### Finding the share of S replaced by Se at which Nb2PdS6 (single layer) reaches a wanted lattice parameter b

For Nb2PdS6 (single layer), we ask which share of S replaced by Se gives a lattice parameter b of 18.2460 Å, with a tolerance of 0.0300 Å, and answer it with PBE runs in VASP. Runs can be performed at 0, 16.7, 50, 83.3 and 100 %, but not at any intermediate setting.

We start at 50 %, which gives 18.5996 Å. That is above the target. A second run, at 0 %, gives 18.2401 Å and shows the direction.

The result falls within the tolerance, and no further runs are needed. By interpolation, the setting for exactly 18.2460 Å is close to 0.8 %.